## Dependence of the minimum direct gap of Al2Ga3InN6 (Cm) on biaxial strain in the (001) plane

The aim is the biaxial strain in the (001) plane giving Al2Ga3InN6 (Cm) a minimum direct gap of 2.034 eV, within 0.007 eV, found by r2SCAN calculations in the unnamed code. Structures had previously been relaxed with PBE. Results are available solely for -2, -1, 0, +1 and +2 %.

The search starts at +2 %, with 1.989 eV. The next run uses +1 % and gives 2.037 eV. It lies on the only remaining side, because the first run, at an extreme setting, was too low.

This meets the target within the tolerance and concludes the search. Interpolation between the runs places the exact value of 2.034 eV at about +1.06 %.